The question is which of 14 crystals that contain lithium has a volume per atom of 15.53 Å³ to within 0.60 Å³. The volume per atom is obtained candidate by candidate from r2SCAN+rVV10 calculations in VASP.

For each candidate, the mean atomic mass is known in advance, as the following table shows.

\begin{tabular}{lrr}
\hline
candidate & structure & mean atomic mass (u) \\
\hline
RbLi4La & P6/mmm & 42.0 \\
LiMg & CsCl type & 15.6 \\
Li4SeS3 & P3m1 & 25.4 \\
LiMgAs & half-Heusler & 35.4 \\
LiAg & CsCl type & 57.4 \\
LiCdAs & half-Heusler & 64.8 \\
Li2PtH4 & I4/mmm & 30.4 \\
LiAsSe2 & R-3m & 60.0 \\
Li2ClF & P4/mmm & 17.1 \\
Li2NbSbO6 & R-3 & 32.5 \\
Na2LiPb & F-43m & 65.0 \\
LiNbS3 & P4mm & 39.2 \\
LiAgCl2 & R-3m & 46.4 \\
LiBr & rock salt & 43.4 \\
\hline
\end{tabular}

Within crystals that contain lithium, those with a higher mean atomic mass have in earlier results mostly shown a larger volume per atom, so the mean atomic mass serves as a guide when choosing among the candidates.

For the first candidate, LiCdAs, the calculation gives 20.46 Å³. That is too high, so the next candidate should have a lower mean atomic mass: LiAg, with 57.4 u, which gives 15.29 Å³. This crystal satisfies the target of 15.53 Å³, which ends the search.